## Adjusting the share of As replaced by Sb to reach a required lattice parameter a of ZnAlAsSe (R3m)

At which share of As replaced by Sb does the lattice parameter a of ZnAlAsSe (R3m) come to 4.0626 Å, within 0.0100 Å? This was determined from LDA calculations in CP2K 2026.2. The available settings are limited to 0, 33.3, 66.7 and 100 %.

Starting at 66.7 %, the result is 4.0970 Å. As the result is too high and the direction is not yet clear from one point, 33.3 % was tried as well. This gives 4.0326 Å. The search ends without a match. The settings 33.3 % and 66.7 % are neighbours and bracket the target of 4.0626 Å, yet both results lie outside the tolerance. 33.3 % comes closest, giving 4.0326 Å, and linear interpolation places the target at about 49 %.